# Which pressure gives Ca2TiCrO6 (P4/mmm) the wanted lattice parameter c

The aim is to find the pressure at which Ca2TiCrO6 (P4/mmm) has a lattice parameter c of 7.58 Å, to within 0.01 Å. Calculations use PBE in VASP. Calculations can be done at 0, 4, 8 and 12 GPa only, which sets the resolution of the answer.

At 0 GPa, the first result is 7.69 Å.

The current result is too high, and pressure usually shortens the lattice parameters. The search accordingly continues with 8 GPa and obtains 7.58 Å.

This is within the tolerance, so the search stops here.